This entry documents a search among 10 crystals that contain nickel for a longitudinal speed of sound of 6.01 km/s (tolerance 0.07 km/s), evaluating candidates individually with PET-OMat-S in UPET. The candidates and their known mean atomic mass are as follows.

```
candidate       structure  mean atomic mass (u)
Ni3AgN              Pm-3m                  59.6
Mn5Ni2Pt3          P4/mmm                  97.7
Al2NiAg             P-6m2                  55.1
NiPdGe2              Pmm2                  77.6
Al5CoNi               R3m                  36.1
Fe2Ni2PdPt3          Pmm2                 115.1
Co2Ni2Ru             R-3m                  67.3
Ni3Cu          Cu3Au type                  59.9
Zn2NiAuGe2            R3m                  88.6
Ni2PbAs2H2O10        C2/m                  37.4
```

Earlier results for crystals that contain nickel show that those with a higher mean atomic mass mostly have a lower longitudinal speed of sound. This guides the choice of the next candidate.

1. The search starts with Mn5Ni2Pt3, which gives 4.43 km/s.
2. Since the result is below target, Al2NiAg is chosen for its lower mean atomic mass of 55.1 u. It gives 4.88 km/s.
3. This result is too low. A crystal with a lower mean atomic mass is therefore next. This is Al5CoNi, with a mean atomic mass of 36.1 u. It gives 5.99 km/s.

The search therefore ends with this crystal, having required three runs in total.